Finding the biaxial strain in the (001) plane that gives Ta2Mn2O7 (Fd-3m) the wanted mean nearest-neighbour distance

At which biaxial strain in the (001) plane does Ta2Mn2O7 (Fd-3m) have a mean nearest-neighbour distance of 2.0512 Å? We accept a deviation of 0.0008 Å. The calculations use PBE in VASP. Only the settings -0.8, 0, +0.8 and +1.6 % can be used for the runs.

First we calculate at 0 %. This gives 2.0467 Å.

The current value is too low. Because stretching a crystal usually moves its atoms apart, the next setting is +0.8 %. This run gives 2.0513 Å.

We are close enough to 2.0512 Å now, so we stop. In total we made two runs.